Which of 12 crystals of four elements has a formation energy of -1.126 eV/atom, within 0.050 eV/atom? I calculated the formation energy for one candidate at a time, using r2SCAN in GPAW.

Each candidate's mean atomic mass is known beforehand and listed here.

\begin{tabular}{lrr}
\hline
candidate & structure & mean atomic mass (u) \\
\hline
Ru8Ge2BP & I4mm & 83 \\
Ti2AlMoC2 & P6\_3mc & 40 \\
Ti2VMoSi4 & Pmmm & 44 \\
Sc2Al3InN6 & Amm2 & 31 \\
Sc2BeP2S & P-6m2 & 32 \\
SiSbAsO7 & P6\_3 & 34 \\
HfNb7C2N6 & Pmm2 & 59 \\
VRuCN & P3m1 & 45 \\
ZrSi5Ge2C4 & R3 & 35 \\
ZnAlGaSe4 & I-4 & 68 \\
Li6SbPTe8 & Amm2 & 76 \\
CoNiPt2Si4 & Pm & 78 \\
\hline
\end{tabular}

Earlier results for crystals of four elements show that those with a higher mean atomic mass mostly have a higher formation energy. I used this to choose the candidates.

VRuCN comes first. The calculation gives -0.265 eV/atom. Too high. I moved to a lower mean atomic mass with Sc2Al3InN6 (31 u), which gives -1.246 eV/atom. Below the target. ZrSi5Ge2C4 has a higher mean atomic mass, 35 u, and gives 0.011 eV/atom. A straight line through the last two results puts the target at a mean atomic mass of about 31 u. Of those left, Sc2BeP2S comes nearest (32 u), and it gives -1.148 eV/atom. This crystal is the one being sought, so the search ends after four runs.